# The strain normal to the plane of Ge5Sn3 (P3m1) as a function of biaxial strain in the (0001) plane: locating a target value

We look for the biaxial strain in the (0001) plane that brings the strain normal to the plane of Ge5Sn3 (P3m1) to 0.36 %, allowing a tolerance of 0.04 %. The calculations use PBEsol in GPAW 26.7.0. Calculations are available only at -1, -0.5, +0.5 and +1 %, so the answer has to be one of these settings.

The search opens with a run at +1 %, which gives -0.44 %. At present the result is too low. We know that a crystal that is stretched in a plane usually gets thinner across it, and this points towards -0.5 %. That setting gives 0.21 %. From a straight line through the two latest points, the target should lie at roughly -0.85 %. A run at -1 %, the nearest setting to this, yields 0.39 %. That is close enough to 0.36 %, and the search stops after three runs.